## The biaxial strain in the (001) plane at which Ta2Nb2Si3Ge (Pm) reaches the target strain normal to the plane

The aim is to find the biaxial strain in the (001) plane at which Ta2Nb2Si3Ge (Pm) has a strain normal to the plane of 0.96 %, to within 0.20 %. Each run uses PBEsol in VASP. No setting other than -1.5, -0.75, +0.75 and +1.5 % is available for a run.

The first run, at −1.5 %, gives 1.63 %. It is established that a crystal that is stretched in a plane usually gets thinner across it. With the value so far too high, the search continues at −0.75 %. The result is 0.88 %. This is within the tolerance, and the search ends.